We looked for the share of As replaced by P at which the volume per atom of AlAs (rock salt) comes to 15.993 Å³, give or take 0.100 Å³. All runs were done with r2SCAN in VASP 6.6.1. Keep in mind that results exist only at 0, 25, 50, 75 and 100 %.

We start at 0 %, which gives 18.175 Å³.

An extreme setting was tried first. The value there is too high. Only one direction is left open. Setting 50 % is run next. It yields 17.102 Å³.

Right direction, too small a step. A run further along, at 75 %, comes out at 16.569 Å³.

That moved toward the target but fell short, so we continue to 100 % and get 16.032 Å³.

This lands within the tolerance around the target of 15.993 Å³, so no further runs are needed.